### Change in volume per atom as a selection criterion for indium-doped crystals that contain oxygen

Among 11 indium-doped crystals that contain oxygen we look for a crystal whose change in volume per atom is 1.01 % to within 0.20 %. Each candidate is calculated separately with PBEsol, using VASP 6.6.1. The distance to the site's neighbours of each candidate is known from earlier calculations and is listed below.

| candidate | crystal structure | defect | mean distance to neighbours (Å) |
|---|---|---|---|
| ZnO | P4_2/mnm | In-doped, cell of 32 atoms | 2.0903 |
| CaHgSO | P6_3mc | In-doped, +1.6% biaxial strain in the (0001) plane, cell of 32 atoms | 2.2150 |
| Ba2ZrHfO6 | P4/mmm | In-doped, cell of 40 atoms | 2.1488 |
| Y2AlGaO6 | R3 | In-doped, cell of 40 atoms | 2.2255 |
| MgTiO3 | R3c | In-doped, cell of 40 atoms | 2.0805 |
| CaSeO4 | I4_1/a | In-doped, cell of 24 atoms | 2.3635 |
| CuCrO2 | C2/m | In-doped, cell of 32 atoms | 2.1431 |
| WSnO4 | P2_13 | In-doped, cell of 24 atoms | 2.2241 |
| GeSnO4 | P-42_1m | In-doped, cell of 24 atoms | 2.1192 |
| Si3SnO8 | C2 | In-doped, cell of 24 atoms | 2.0128 |
| SrCaTi2O6 | I-42m | In-doped, cell of 40 atoms | 2.0988 |

For indium-doped crystals that contain oxygen, earlier results suggest that a larger distance to the site's neighbours usually comes with a smaller change in volume per atom, so the choice follows that trend.

1. The search begins with In-doped ZnO, and the result is 2.52 %.
2. The value is too high. Moving to a larger distance to the site's neighbours, we calculate In-doped Ba2ZrHfO6, whose distance to the site's neighbours is 2.1488 Å, and obtain 0.93 %.

With a result this close to 1.01 %, this crystal is the one looked for, and the search is complete.